### Which of the films that contain sulfur has the wanted electron affinity?

Out of 11 films that contain sulfur, which one has an electron affinity of 4.2 eV (within 0.1 eV)? To find out, we calculated the electron affinity for the candidates one after the other, using PBE in Quantum ESPRESSO.

We start from the band gaps of the candidates, which were calculated before:

```
candidate       crystal structure                     film  band gap (eV)
SnPb4SeS4(100)               I4mm                    8.5 Å          1.228
Rh2S3(0001)                  R-3c                    7.9 Å          0.211
ZnS(11-20)                    R3m                    3.8 Å          2.963
SrS(001)                        –  12 Å, Sr at the surface          2.563
CdHgS2(100)                Pmn2_1                    8.5 Å          1.313
NaScTeS(11-20)                R3m                    6.0 Å          0.980
La4S5O(010)                    Cm                    6.4 Å          2.107
Hf2SN2(11-20)            P6_3/mmc                    5.4 Å          1.438
ZnHgS2(11-20)                 R3m                    6.0 Å          1.496
CdPbSeS(11-20)                R3m                    8.3 Å          1.460
Zn4TeSeS2(010)                 Cm                    8.1 Å          2.031
```

Previous results for films that contain sulfur suggest that the band gap and the electron affinity tend to move in opposite directions: a larger band gap mostly means a smaller electron affinity. We let this guide our choice.

The first candidate is Hf2SN2(11-20), and its electron affinity comes out as 4.8 eV.

This is higher than we want, so we went to Zn4TeSeS2(010), whose band gap of 2.031 eV is larger. We get 3.7 eV.

A linear estimate based on the last two results gives a band gap of about 1.761 eV. Of the remaining crystals, ZnHgS2(11-20) is closest at 1.496 eV, and its result is 4.4 eV.

We made three runs in total and did not find the crystal we were after. From what we have seen so far, and following the rule that guided the search, its band gap should be somewhere between 1.496 eV and 2.031 eV. Unfortunately, no candidate we have not tried yet lies between those two values. The best we managed was 4.4 eV, for ZnHgS2(11-20).